The question here is at which biaxial strain in the (001) plane the volume per atom of Ga2O3 (C2/m) reaches 11.4 Å³, within 0.1 Å³, and we answer it with GFN1-xTB calculations in tblite 0.8.0. The calculations can only be carried out at -1.5, 0, +1.5 and +3 %, so the answer has to come from among these settings.

A first run at 0 % comes out at 11.2 Å³. Our current value is too low. Physics points the way here: stretching a crystal usually gives it more volume. Following that, we moved to +3 % and obtained 11.7 Å³. The linear estimate from the last two runs is about +1.2 %. The closest setting we can use is +1.5 %, which yields 11.4 Å³. That is close enough to the target of 11.4 Å³, and no further runs are needed.